Which of 11 crystals that contain calcium has a formation energy of -2.27 eV/atom, within 0.10 eV/atom? The formation energy is calculated with PBEsol in SIESTA, one candidate at a time.

Before starting, look at the volume per atom of the candidates, which earlier calculations provide:

```
candidate   structure  volume per atom (Å³)
CaCuSO           Pmmm                 16.03
Ca2FeCl2O2     I4/mmm                 15.65
Ca2ScBiO6         R-3                 13.41
CaMoSnO6         P312                 13.40
CaZrSO2        P4/mmm                 17.09
Ca2Sn3Pb3       P-4m2                 27.73
SrCaMn2O5        Pmmm                 11.85
Ba2CaWO6         I4/m                 14.66
CaAg             Cmcm                 25.38
Ba2CaHf3O9       Amm2                 14.07
CaWS4          I4_1/a                 23.09
```

The choice is guided by earlier results for crystals that contain calcium, where a higher formation energy is mostly found together with a larger volume per atom. The search begins with CaCuSO, whose formation energy is -1.28 eV/atom. The result is too high, so the search moves to a smaller volume per atom. For SrCaMn2O5, with 11.85 Å³, the value is -2.42 eV/atom. Drawing a straight line through the last two results gives a volume per atom of about 12.40 Å³. The closest remaining candidate is CaMoSnO6, at 13.40 Å³, which gives -2.17 eV/atom. Here the search ends, since this is the crystal we wanted.